## Worked exercise: setting the uniaxial stress of SiGe3O8 (C2) through the strain along [010] under uniaxial stress

The exercise asked at which strain along [010] under uniaxial stress the uniaxial stress of SiGe3O8 (C2) reached -0.7 GPa, within 0.1 GPa. Calculations with PET-OMAD-S in UPET were used to answer it. The available settings were -2, -1, +1 and +2 %, and no calculations were made between or beyond them.

The search started with a run at +1 %, which gave 0.3 GPa. The result so far was too high. Since more stretching needs more tensile stress, the next run used -2 %, which gave -0.7 GPa. The result was close enough to -0.7 GPa, within the tolerance, and the search stopped here.